**Screening crystals of space group I4/m for a target degree of spin polarisation near the Fermi level**

The search covered 11 crystals of space group I4/m, and the aim was a degree of spin polarisation near the Fermi level of 44.71 %, within 3.00 %. The degree of spin polarisation near the Fermi level was obtained for each candidate in turn with PBEsol in Quantum ESPRESSO.

The volume per atom of each candidate was known from earlier calculations and is listed in the following table.

```
candidate  volume per atom (Å³)
Sr2CdMoS6                 21.96
Sr2NiReO6                 11.97
La2InRuO6                 12.92
Sr2LiRuO6                 11.68
La2AlRuO6                 11.41
Sr2RuSnO6                 12.63
Sr2NbRuO6                 12.34
Li4ReO4                    9.72
Ca2LiRuO6                 10.84
RuSnPb2O6                 12.87
Sr2MgReO6                 12.14
```

In choosing among the candidates, use was made of earlier results for crystals of space group I4/m: those with a larger volume per atom had mostly shown a higher degree of spin polarisation near the Fermi level.

1. The first candidate was Sr2RuSnO6, whose degree of spin polarisation near the Fermi level came out at 99.71 %.
2. The result exceeded the target, and a candidate with a smaller volume per atom was chosen, Li4ReO4 at 9.72 Å³. This gave 10.14 %.
3. A linear estimate from the last two results placed the target near a volume per atom of 10.84 Å³. The closest remaining candidate was Ca2LiRuO6, with 10.84 Å³, which gave 43.98 %.

This result met the target of 44.71 % within the tolerance, so the crystal sought had been identified after three runs.